Task: find the pressure at which the lattice parameter c of SiC (P6_3mc) reaches 9.97 Å, within 0.01 Å. Calculations with r2SCAN in GPAW answer this. At 0, 3, 6 and 9 GPa a run is possible, and at no other setting.

At 6 GPa, the first result is 10.01 Å. Because pressure usually shortens the lattice parameters, a value that is too high calls for a move toward 9 GPa. There the result is 9.97 Å. That is within the tolerance of the target, so the search ends.